Using MACE-MPA-0 in MACE 0.3.16, the mean nearest-neighbour distance is calculated for one candidate after another, in order to find which of 11 crystals of three elements reaches 3.1092 Å within 0.0200 Å. The following table gives the mean atomic mass of all candidates, as known beforehand.

\begin{tabular}{lrr}
\hline
candidate & structure & mean atomic mass (u) \\
\hline
Zr3TaC4 & P-6m2 & 62.8 \\
ScNiAs & half-Heusler & 59.5 \\
CdFe2O4 & spinel & 41.2 \\
LuTaO4 & Cmmm & 70.0 \\
VPd4Ge & P-6m2 & 91.5 \\
YSbO4 & I4\_1/amd & 45.8 \\
CaBiI & Fmmm & 125.3 \\
GaIn4N5 & R-3m & 59.9 \\
Sc2AlN3 & C2/m & 26.5 \\
Hf2Ti3N5 & I4/mmm & 57.1 \\
Ti2SiGe & Pmn2\_1 & 49.1 \\
\hline
\end{tabular}

The choice is guided by earlier results for crystals of three elements: where the mean atomic mass is higher, the mean nearest-neighbour distance is mostly larger as well.

1. The first candidate is Ti2SiGe, whose mean nearest-neighbour distance comes out as 2.5068 Å.
2. The result lies below the target. The next choice is therefore VPd4Ge, whose mean atomic mass of 91.5 u is higher. Its result is 2.5843 Å.
3. As the value falls short of the target, the next candidate should have a higher mean atomic mass. This is CaBiI, at 125.3 u, which gives 3.1204 Å.

This crystal is therefore the one sought, and the search ends.